To determine at which share of Zr replaced by Sn the band gap of Zr3GeO8 (I-42m) comes to 0.667 eV (within 0.200 eV), we performed a series of PBE calculations with the unnamed plane-wave code. Runs can be carried out only at 0, 33.3, 66.7 and 100 %, with no intermediate settings.

At 33.3 %, the initial run returns 2.289 eV. As the value exceeds the target and one run alone gives no indication of direction, we tried 100 % next and obtained 0.742 eV. This value is within the tolerance, so the search ends after two runs.